The question addressed here is what biaxial strain in the (111) plane gives ZnTe (zinc blende) a lattice thermal conductivity at 300 K of 18.97 W/(m K), to within 0.30 W/(m K). Each step is a calculation with PBEsol, carried out in VASP. The available settings are limited to 0, +0.75, +1.5 and +2.25 %.

The search begins at 0 %, which yields 22.22 W/(m K). The first run used a setting at one end of the available range, and its value was too high. Only settings on one side therefore remain, and the next is +0.75 %, which gives 21.06 W/(m K). The last two runs, joined by a straight line, point to about +2.10 %. Taking the nearest available setting, +2.25 %, gives 15.81 W/(m K). Drawing a straight line through the last two results puts the target near +1.35 %. At +1.5 %, the nearest setting available, the value is 19.09 W/(m K). The result at +1.5 %, 19.09 W/(m K), is within tolerance. In total, four runs were needed.

The following table sets out each of these runs in turn, from first to last.

| strain (%) | lattice thermal conductivity at 300 K (W/(m K)) |
|---|---|
| 0 | 22.22 |
| 0.75 | 21.06 |
| 2.25 | 15.81 |
| 1.5 | 19.09 |